Among 10 crystals that contain zirconium, one with a band gap of 3.664 eV, within 0.200 eV, is sought. Calculations use rSCAN in VASP, one candidate per run. All structures had been relaxed with PBE before these calculations.

The table gives the known mean atomic mass of every candidate.

\begin{tabular}{lrr}
\hline
candidate & structure & mean atomic mass (u) \\
\hline
Zr2Co2BiSb & P-4m2 & 105.18 \\
ZrHf3Nb2N6 & P3m1 & 74.71 \\
ZrO2 & I4\_1/amd & 41.07 \\
BaZrTe3 & P6\_3/mmc & 122.27 \\
ZrTiInN & P-6m2 & 66.98 \\
Zr2InN3 & Immm & 56.55 \\
ZrTiN2 & R-3m & 41.78 \\
ZrHfO4 & P-4m2 & 55.62 \\
ZrHf2SnO8 & Cmmm & 57.91 \\
CaZrNb2O8 & C2 & 37.09 \\
\hline
\end{tabular}

Among crystals that contain zirconium, a higher mean atomic mass has mostly gone with a smaller band gap in earlier results. The search uses this to choose candidates.

The first candidate is ZrTiInN, with a band gap of 0.000 eV. The value is too low. CaZrNb2O8, whose mean atomic mass is lower at 37.09 u, gives 3.601 eV. The target is met within the tolerance, and this crystal ends the search.